# Selection of crystals of space group Pm that contain phosphorus by density

The target is a density of 4.2 g/cm³, with a tolerance of 0.1 g/cm³. The candidates are 8 crystals of space group Pm that contain phosphorus. The density comes from AM05 calculations in SIESTA, one crystal at a time.

Each candidate is listed below with its mean atomic mass, which is already known.

| candidate | mean atomic mass (u) |
|---|---|
| Rb2PNO6 | 31 |
| Cs2PNO6 | 41 |
| AlGa2InSbP3 | 62 |
| Al2GaIn5Sb2P6 | 70 |
| Ga4SbAsP2 | 67 |
| K2PNO6 | 22 |
| Na2PNO6 | 19 |
| Al2Ga5InSb2P6 | 59 |

For crystals of space group Pm that contain phosphorus, the mean atomic mass and the density mostly rise together. Earlier results show this. The choice of the next candidate follows it. The first candidate is Na2PNO6. Its density comes out at 2.2 g/cm³. The value falls short. Moving to a higher mean atomic mass, the next candidate is Al2Ga5InSb2P6 (59 u). It gives 4.2 g/cm³. The search ends with this crystal, after two runs. Its result is within the tolerance.